Which of the crystals that contain silicon has the wanted effective hole mass

The question was which of 13 crystals that contain silicon reaches an effective hole mass of 0.625 mₑ within 0.100 mₑ, and we answered it by calculating one candidate at a time with HSE06 in VASP 6.6.1.

Earlier calculations give the minimum direct gap of each candidate, listed below.

```
candidate       structure  minimum direct gap (eV)
Ag2HgSiTe3Se           Cm                      0.9
Ag2HgSiTe3O            Cm                      1.3
SiGeO4               P2_1                      5.9
Hf2SiGeO8           I-4m2                      7.0
CdAg2SiSe2S2           C2                      1.9
SiSnPb2P4             I-4                      0.8
Ag2HgSiTe3S            Cm                      1.1
Si5SnN8                Pm                      4.8
SiC                P6_3mc                      4.4
Cu2HgSiSe4          I-42m                      1.0
SiSn          zinc blende                      1.4
HfSiS4           I4_1/amd                      2.9
InCdAgSiSe4           I-4                      1.7
```

In earlier results for crystals that contain silicon, the effective hole mass was mostly larger where the minimum direct gap was larger. The search uses this as a guide. For SiGeO4, the first candidate, the effective hole mass is 3.495 mₑ. Since the result is too high, we chose SiSnPb2P4, whose minimum direct gap is smaller at 0.8 eV, and obtained 0.433 mₑ. A straight line through the last two results puts the target at a minimum direct gap of about 1.1 eV. Of the remaining candidates, Ag2HgSiTe3S (1.1 eV) comes nearest, and it gives 0.257 mₑ. The outcome for Ag2HgSiTe3S runs against the rule of thumb, showing that the minimum direct gap does not account for everything. The search continued. Since the result is too low, we chose CdAg2SiSe2S2, whose minimum direct gap is larger at 1.9 eV, and obtained 1.002 mₑ. Joining the last two results by a straight line suggests a minimum direct gap of roughly 1.5 eV. The closest remaining candidate is SiSn, at 1.4 eV, which yields 0.128 mₑ. A linear estimate from the last two results points to a minimum direct gap of about 1.7 eV. Among those left, InCdAgSiSe4 (1.7 eV) is closest, with a result of 0.705 mₑ. The target, 0.625 mₑ, is thus matched within the tolerance, and the search ends with this crystal after six runs.